The aim is to find the biaxial strain in the (001) plane at which the density of GaInSe2 (I222) reaches 5.32 g/cm³, within 0.01 g/cm³. Calculations with r2SCAN in GPAW answer this. The set of possible settings was limited to 0, +1.2, +2.4 and +3.6 %.

The starting point is 0 %. It gives 5.48 g/cm³. The result so far is too high. It is known that stretching a crystal usually lowers its density. The next run therefore uses +1.2 %. It gives 5.40 g/cm³. The last two runs suggest, on a straight line, a setting of about +2.4 %. The closest available choice is +2.4 %, which gives 5.32 g/cm³. This value meets the target of 5.32 g/cm³ within the tolerance. The search is complete.